This search covers 12 crystals of space group Pm-3n. It seeks an elastic constant C11 of 513.34 GPa (tolerance 10.00 GPa) and calculates it with PET-OMAD-S in UPET for one candidate at a time. Candidates and their mean nearest-neighbour distance, known from earlier calculations:

| candidate | mean nearest-neighbour distance (Å) |
|---|---|
| Nb3Os | 2.6343 |
| GaRe3 | 2.5029 |
| Nb3Al | 2.6489 |
| Ti3Sb | 2.6518 |
| MgNb3 | 2.6855 |
| Zr3Al | 2.8197 |
| V3Sb | 2.5074 |
| W3Si | 2.5233 |
| Ti3Pt | 2.5632 |
| Ta3Sb | 2.6970 |
| Ti3Hg | 2.6342 |
| V3Si | 2.3904 |

Guide for crystals of space group Pm-3n, from earlier results: a larger mean nearest-neighbour distance mostly comes with a lower elastic constant C11.

1. For Nb3Os, the first candidate, the result is 363.35 GPa.
2. Below the target. A smaller mean nearest-neighbour distance is tried with GaRe3 (2.5029 Å), which gives 503.65 GPa.

With this result the search is complete: this crystal meets 513.34 GPa.